The biaxial strain in its plane at which MoTeSe (single layer) has an electron affinity of 4.084 eV (tolerance 0.030 eV) is determined from a series of PBE calculations with CP2K. Calculations are available only at 0, +1.2, +2.4 and +3.6 %.

The first run, at 0 %, gives 3.904 eV. Run 1 was placed at a boundary setting and returned a value below the target. All remaining candidates lie on one side of it. The next run, at +2.4 %, returned 4.167 eV.

A straight line through the last two results puts the target near +1.6 %. At +1.2 %, the nearest setting available, the value is 4.029 eV. Between the adjacent settings +1.2 % and +2.4 % the result passes the target 4.084 eV, but neither value is within the tolerance. The nearest result belongs to +1.2 % and is 4.029 eV. Interpolating linearly, the target would be reached at about +1.7 %.